Biaxial strain in the (010) plane as a handle on the volume per atom of Si6Ge3Sn3N16 (P1)

Here's the question: at which biaxial strain in the (010) plane does the volume per atom of Si6Ge3Sn3N16 (P1) reach 12.182 Å³, to within 0.020 Å³? We answer it with PBEsol calculations in GPAW 26.7.0. The runs available to us cover -2.25, -1.5, -0.75 and 0 %, and nothing in between.

At 0 %, the first calculation comes out at 12.386 Å³.

We are too high at this point. The physics helps here: stretching a crystal usually gives it more volume. So we move to −0.75 %, and that gives 12.280 Å³.

If the change were linear, the target would be at about −1.44 %. Nearest to that is −1.5 %, and the run there gives 12.173 Å³.

Here the result is inside the tolerance, and the search is done after three runs.

Here are all the runs from above, listed in the order they were done.

```json
[
  {"strain (%)": 0, "volume per atom (Å³)": 12.386},
  {"strain (%)": -0.75, "volume per atom (Å³)": 12.280},
  {"strain (%)": -1.5, "volume per atom (Å³)": 12.173}
]
```